### Finding the strain along [1-100] under uniaxial stress that gives Si2Ge (P-3m1) a target volume per atom

At what strain along [1-100] under uniaxial stress does the volume per atom of Si2Ge (P-3m1) reach 20.714 Å³, within 0.030 Å³? We answer this with PBEsol calculations in GPAW. We can carry out calculations at -2.4, -1.2, 0, +1.2 and +2.4 %, and at no other settings.

At 0 % the result is 20.995 Å³. At this stage the value is too high. Given that stretching a crystal usually gives it more volume, the next setting is -1.2 %, at 20.852 Å³. The last two points, joined by a straight line, meet the target at about -2.4 %. We used -2.4 %, the nearest setting, which gives 20.711 Å³. Close enough to 20.714 Å³, so the search is complete.